Comparing crystals of three elements against a target maximum zone-centre phonon frequency without LO shift

Which of 13 crystals of three elements has a maximum zone-centre phonon frequency without LO shift of 320.20 cm⁻¹, within 20.00 cm⁻¹? The maximum zone-centre phonon frequency without LO shift is calculated for one candidate at a time, with r2SCAN in the unnamed plane-wave code.

For each candidate, the volume per atom is already available from earlier calculations.

| candidate | structure | volume per atom (Å³) |
|---|---|---|
| CsMgBr3 | P6_3/mmc | 33.277 |
| Li2PdSe2 | Immm | 21.274 |
| VSiC2 | P6_3mc | 10.961 |
| TaMo2N3 | P-62m | 10.322 |
| SrAgGe3 | I4mm | 21.957 |
| LiGaS2 | I-42d | 19.977 |
| Ti2SiGe | C2/m | 15.178 |
| TaNbGe | P3m1 | 18.222 |
| BiBrO | Pnma | 22.440 |
| HfGeO4 | Pmn2_1 | 10.918 |
| Ga3B2As5 | R3m | 19.047 |
| Na3CrF6 | P-31c | 13.389 |
| GePb2C | P-4m2 | 25.004 |

Earlier results indicate that, for crystals of three elements, the maximum zone-centre phonon frequency without LO shift is mostly lower where the volume per atom is larger. The choice of candidates follows this pattern.

For TaMo2N3, the first candidate, the calculated maximum zone-centre phonon frequency without LO shift is 601.51 cm⁻¹. Since the value is too high, we turn to LiGaS2, with a larger volume per atom of 19.977 Å³. The result is 379.52 cm⁻¹. Next comes BiBrO, whose volume per atom of 22.440 Å³ is closest to the linear estimate of 22.557 Å³. Its result is 496.85 cm⁻¹. For BiBrO, the result moved away from the target. This shows that the volume per atom is not the whole story. The search goes on from here. Since the value is too high, we turn to GePb2C, with a larger volume per atom of 25.004 Å³. The result is 431.39 cm⁻¹. Too high. A larger volume per atom should help, so CsMgBr3 (33.277 Å³) comes next and yields 325.88 cm⁻¹. With this result, the search has found its crystal after five runs.